**Which biaxial strain in the (11-20) plane gives Ti2SiN (R-3m) the wanted Fermi velocity**

The aim is to find the biaxial strain in the (11-20) plane at which Ti2SiN (R-3m) has a Fermi velocity of 4.01 ×10⁵ m/s, to within 0.01 ×10⁵ m/s. Calculations use TPSS in VASP 6.6.1. All crystals entered the calculations in structures previously relaxed with r2SCAN. Runs are possible only at 0, +0.75, +1.5 and +2.25 %, so the answer is limited to these settings.

The search begins at 0 %, which gives 4.08 ×10⁵ m/s. Run one was made at the edge of the available settings. Its value was too high, which leaves settings on one side only. Setting +1.5 % comes next and gives 4.01 ×10⁵ m/s. With this, the target is met and the search is complete.